Adjusting biaxial strain in the (11-20) plane to reach a target in-plane stress in Ir (hcp)

At which biaxial strain in the (11-20) plane does the in-plane stress of Ir (hcp) reach 10.87 GPa, within 2.00 GPa? Calculations with PBE in Quantum ESPRESSO 7.5 answer the question. Calculations are available only at -3, -1.5, +1.5 and +3 %.

The calculation at +3 %, the first in the series, gives 17.96 GPa.

So far the value is too high. It is known that more stretching needs more tensile stress, and this points to -1.5 % as the next setting. The calculation there gives -10.45 GPa.

The last two runs, joined by a straight line, point to about +1.9 %. The nearest setting on offer is +1.5 %. It gives 9.54 GPa.

The result is within the tolerance, and with that the search is complete after three runs.